For CoN (zinc blende), the biaxial strain in the (110) plane giving a density of 6.403 g/cm³ within 0.009 g/cm³ is searched for, using r2SCAN as implemented in VASP. The settings considered here are restricted to -2, -1, 0, +1 and +2 %.

An initial run is made at -2 % and results in 6.529 g/cm³. It is known that stretching a crystal usually lowers its density. With the current value too high, the calculation was therefore repeated at 0 %, which yielded 6.448 g/cm³. From a straight line through the two most recent results, the target is expected at about +1.1 %. The run is made at +1 %, the nearest available setting, and gives 6.404 g/cm³. The result is therefore sufficiently close to the target of 6.403 g/cm³, and no further runs were needed.